**Matching a set effective hole mass within crystals that contain antimony**

The aim is to find, among 13 crystals that contain antimony, one with an effective hole mass of 1.36 mₑ, within 0.06 mₑ. Candidates are calculated one by one with PBE in GPAW 26.7.0.

From earlier calculations, the band gap values are as follows.

| candidate | band gap (eV) |
|---|---|
| Ag3SbSe3 (R3c) | 0.618 |
| Al2InSbAs2 (I-4m2) | 0.544 |
| Al3GaSbAs3 (R3m) | 0.593 |
| Nb2MnCoSb2 (R3m) | 0.304 |
| K8Ag2Au2Bi3Sb (Cm) | 0.954 |
| Al5Sb2As3 (Imm2) | 0.847 |
| Na3Ta2AgSb2O12 (R3) | 2.071 |
| KSbSe2 (P2/c) | 1.132 |
| Al2Ga2SbAs3 (Cm) | 0.365 |
| K3SbS4 (Cmc2_1) | 2.147 |
| Cs4Sb3P3 (Cm) | 0.516 |
| Al3Sb2As (P-4m2) | 0.760 |
| Al2Ga2SbAs3 (Fmm2) | 0.573 |

Among crystals that contain antimony, a larger band gap mostly goes with a larger effective hole mass, according to earlier results. The search uses this.

The search starts with Al2Ga2SbAs3 (Fmm2), which gives 0.11 mₑ.

Since the value is below the target, a candidate with a larger band gap follows: Na3Ta2AgSb2O12, at 2.071 eV. Result: 2.25 mₑ.

Since the value is above the target, a candidate with a smaller band gap follows: KSbSe2, at 1.132 eV. Result: 1.40 mₑ.

KSbSe2 gives 1.40 mₑ, which meets the target of 1.36 mₑ. The search took three runs.